The aim here is to find the biaxial strain in the (0001) plane at which Mo4Se5S3 (P3m1) attains a density of 6.447 g/cm³, to within 0.020 g/cm³. The answer comes from calculations with PBE+D3(BJ), run in VASP 6.6.1. Within this study, a crystal can be computed at -1.6, -0.8, 0, +0.8 and +1.6 % only.

The search begins at -0.8 %, where the result is 6.528 g/cm³. It is well established that stretching a crystal usually lowers its density. As the current result was too high, the setting 0 % was the sensible next choice, and it returned 6.447 g/cm³. The value is acceptably close to 6.447 g/cm³, and no further runs are required.